For Co2NiSi6 (I4/mmm), we look for the biaxial strain in the (001) plane at which the strain normal to the plane comes to 1.637 % within 0.300 %. All runs use PET-OMat-S and are done in UPET 0.3.1. Runs can be done at -2.4, -1.2, +1.2 and +2.4 %, but not at any setting in between or beyond.

The search begins at +1.2 %, with a result of -1.313 %. The current result is too low. Given that a crystal that is stretched in a plane usually gets thinner across it, the setting -1.2 % is the sensible next step, and it yields 1.758 %. That falls close enough to 1.637 %, and the search is done.